I want to know at which strain along [110] under uniaxial stress the mean nearest-neighbour distance of ZnO (zinc blende) comes to 2.0058 Å, within 0.0004 Å. To find out, I run PBE calculations in VASP. For this question, I am limited to -2.4, -1.2, 0, +1.2 and +2.4 %.

My first run is at -2.4 %. The result is 1.9990 Å. My result is too low at this point. Since stretching a crystal usually moves its atoms apart, the next setting should be -1.2 %. It gives 2.0015 Å. Fitting a straight line through the two latest runs, I estimate +0.9 %. At +1.2 %, the closest setting available, the value is 2.0059 Å. The result is close enough to the target, so I end the search after three runs.